Task: among 16 crystals of space group R3m, find one with a longitudinal speed of sound of 3.2 km/s ± 0.1 km/s. Each candidate is calculated separately with PBE in the unnamed plane-wave code.

The candidates and their volumes per atom, as obtained in earlier calculations:

| candidate | volume per atom (Å³) |
|---|---|
| LuScPt2Bi2 | 24.064 |
| Al4SbAsP2 | 23.641 |
| Na3SbSe3S | 26.540 |
| GaAlAs2 | 23.605 |
| AlInBiP | 29.636 |
| YSc2GaN4 | 11.841 |
| MgZn4S5 | 20.741 |
| KNbO3 | 13.425 |
| Pb4TeSeS2 | 29.763 |
| BaSrCa2N2Cl2 | 22.334 |
| ZnGaTlO4 | 12.748 |
| AlGaSbAs | 26.665 |
| GaIn3As2P2 | 26.539 |
| Cd2TeSe | 32.920 |
| Zr4SeS7 | 24.355 |
| Cd3Hg2Se2S3 | 27.822 |

In earlier results for crystals of space group R3m, volumes per atom and longitudinal speeds of sound mostly move in opposite directions: a larger volume per atom, a lower longitudinal speed of sound. The selection follows this trend.

Cd3Hg2Se2S3 comes first and gives 3.4 km/s. Since that is too high, Pb4TeSeS2, with a larger volume per atom of 29.763 Å³, is next. Result: 3.3 km/s. It meets the target 3.2 km/s, and the search ends with this crystal.